Screening nitrogen vacancies for a target defect formation energy

This section searches 10 nitrogen vacancies for one with a defect formation energy of 0.685 eV, within 0.100 eV, calculating one candidate at a time with PET-MAD-S 1.6 in UPET.

Listed below is the outward shift of the neighbours for each candidate, as found in earlier calculations.

| candidate | crystal structure | defect | mean outward shift of neighbours (Å) |
|---|---|---|---|
| HfTiN2 | Cmmm | N vacancy (site 1 of 4), cell of 23 atoms | 0.0 |
| Sc3GaN4 | P4/mmm | N vacancy (next to 4 Ga and 2 Sc), cell of 31 atoms | 0.0 |
| Zr2CN | P4/nmm | N vacancy, cell of 31 atoms | 0.0 |
| AlInSbN | R3m | N vacancy, cell of 27 atoms | -0.7 |
| GaInAsN | R3m | N vacancy, cell of 27 atoms | -0.4 |
| TiMo7N8 | P3m1 | N vacancy (site 3 of 4), cell of 31 atoms | 0.0 |
| HfTiN | Cmmm | N vacancy (next to 2 Hf and 4 Ti), cell of 23 atoms | 0.0 |
| Ta4N5 | I4/m | N vacancy (5-fold site), cell of 35 atoms | 0.0 |
| Ta3CN2 | P-6m2 | N vacancy, cell of 23 atoms | 0.0 |
| TaN | WC type | N vacancy, cell of 35 atoms | 0.0 |

Among nitrogen vacancies, a larger outward shift of the neighbours has mostly gone with a higher defect formation energy in earlier results, and the search uses this as a guide.

A first calculation, for the N vacancy in Zr2CN, yields a defect formation energy of 3.491 eV. This is too high, so a crystal with a smaller outward shift of the neighbours comes next: the N vacancy in GaInAsN, whose outward shift of the neighbours is -0.4 Å. It gives 1.438 eV. Too high. Moving to a smaller outward shift of the neighbours, the next choice is the N vacancy in AlInSbN (-0.7 Å), which yields 0.702 eV. That is close enough to 0.685 eV, so the search stops after three runs.